This search covers 9 crystals that contain vanadium. We seek a longitudinal speed of sound of 3.511 km/s within 0.100 km/s. Each candidate is calculated in turn with PET-OMat-S in UPET.

Earlier calculations give the volume per atom of each candidate:

| candidate | structure | volume per atom (Å³) |
|---|---|---|
| VCoSi2 | P4/mmm | 11.8 |
| Sr2VSbO6 | P4/mmm | 13.1 |
| YVPb2O6 | Amm2 | 16.2 |
| VMoGe4 | P2_1/m | 15.8 |
| VGeSnC | P3m1 | 18.6 |
| NbVCN | Pmm2 | 10.2 |
| HfTa2VO8 | C222 | 13.5 |
| TiVW2N2 | C222 | 11.9 |
| HfVCN | P4/mmm | 10.8 |

In earlier results for crystals that contain vanadium, a lower longitudinal speed of sound mostly comes with a larger volume per atom. Candidates are chosen with this in mind.

1. The search begins with NbVCN, which gives 8.934 km/s.
2. Too high, so a crystal with a larger volume per atom is tried: YVPb2O6, at 16.2 Å³, which gives 3.512 km/s.

It meets the target within the tolerance. The search ends after two runs.